Which pressure gives Ga2InAs3 (Imm2) the lattice parameter a we want

For Ga2InAs3 (Imm2), I look for the pressure at which the lattice parameter a comes to 4.056 Å, within 0.002 Å, using PBEsol in the unnamed code. The available runs cover 0, 0.5, 1, 1.5 and 2 GPa, with nothing in between.

The first run, at 0 GPa, gives 4.098 Å. At this point the result is too high, and pressure usually shortens the lattice parameters. That points to 0.5 GPa, and the run there gives 4.087 Å. A straight line through the last two runs reaches the target at about 1.91 GPa. The nearest setting available is 2 GPa, and it gives 4.057 Å. It falls within the tolerance, which ends the search after three runs.